Which of the crystals of space group P-3m1 has the wanted elastic constant C44?

The task is to find, among 13 crystals of space group P-3m1, a crystal whose elastic constant C44 is 46.3 GPa, to within 5.0 GPa. Each candidate is calculated in turn with PET-OMat-S in UPET. The table below lists the mean nearest-neighbour distance of each candidate, taken from earlier calculations.

```
candidate     mean nearest-neighbour distance (Å)
Hf5TaSi2C4                                  2.351
Ni2HgSe3                                    2.426
BaSi2                                       2.741
Fe3Co4Ni2Sn3                                2.570
NiRh2Ge3                                    2.577
Cs3As2I9                                    3.123
CoNi3Si2                                    2.330
Cu2AuSn3                                    2.673
Nb2InAsS4                                   2.537
VWN2                                        2.112
TaRu9W2                                     2.714
Co6Cu                                       2.455
MnCdTe2                                     2.951
```

Among crystals of space group P-3m1, earlier results show a general pattern: where the mean nearest-neighbour distance is larger, the elastic constant C44 is mostly lower. This helps guide the search.

We begin with MnCdTe2. Its elastic constant C44 comes out as 6.7 GPa. That is too low, so the next candidate should have a smaller mean nearest-neighbour distance: BaSi2, at 2.741 Å. It gives 47.6 GPa. With this result the search ends: this crystal is the one that was looked for.